Here the question is which of 11 crystals that contain nitrogen reaches a density of 9.94 g/cm³ within 0.20 g/cm³, answered by calculating one candidate at a time with PET-OMat-S in UPET. For each candidate, the known mean atomic mass is given in the following table.

| candidate | structure | mean atomic mass (u) |
|---|---|---|
| Sc3InN4 | P-43m | 38 |
| In3As2N | P3m1 | 85 |
| Y2Ga9InN12 | P1 | 45 |
| ScAlIn2N4 | Pmm2 | 45 |
| AlB3N4 | P-43m | 14 |
| Ga4In2AsN5 | Cm | 54 |
| Mg3ZnGe2Sn2N8 | P1 | 40 |
| Sc3In4BN8 | P3m1 | 45 |
| TiMoN2 | P-3m1 | 43 |
| HfCuN2 | I4_1/amd | 68 |
| Zr2WN3 | P-3m1 | 68 |

The choice of candidates was guided by earlier results for crystals that contain nitrogen, in which those with a higher mean atomic mass mostly show a higher density. To begin, TiMoN2 is taken, giving a density of 7.19 g/cm³. Below target. Next is Zr2WN3, chosen for its higher mean atomic mass (68 u), with the result 9.89 g/cm³. Because this result lies within the tolerance, this crystal is the one sought, identified after two runs.